We look for the strain along [110] under uniaxial stress at which the uniaxial stress of Al2Ga4Sb3P3 (P-4m2) reaches -0.8 GPa, within 0.2 GPa, using PBE in VASP 6.6.1. We can run at -2.4, -1.2, +1.2 and +2.4 % only.

The first run, at +2.4 %, gives 1.7 GPa.

The value so far is too high. Since more stretching needs more tensile stress, the next run uses -1.2 %, which gives -0.8 GPa.

That is close enough to the target of -0.8 GPa, and the search stops here.